Thickness of a film with (11-20) faces required for a target mean nearest-neighbour distance of Zn2Cd2Te3Se (R3m)

Calculations with SevenNet-l3i5 in SevenNet 0.13.0 determine the thickness of a film with (11-20) faces at which the mean nearest-neighbour distance of Zn2Cd2Te3Se (R3m) comes to 2.6494 Å, within 0.0020 Å. Settings other than 4.4, 6.7, 8.9 and 11.1 Å are not available.

The first run, at 8.9 Å, gives 2.6391 Å. Too low. One run gives no direction, so a second is made at 6.7 Å: 2.6377 Å. Turning to the other side, a run at 11.1 Å gives 2.6494 Å. This meets the target within the tolerance, and no further runs are needed.